We look for the biaxial strain in the (0001) plane that brings the in-plane stress of Ga8AsP7 (R3) to 3.1 GPa, within 0.4 GPa, calculating each setting with PBEsol in VASP 6.6.1. The settings available for the runs are -2, -1, +1 and +2 %, and no others.

We start at -1 % and get -1.8 GPa. The current value is too low. From physics, more stretching needs more tensile stress. That points us to +2 %, and the run gives 3.2 GPa. That is within the tolerance, and the search ends after two runs.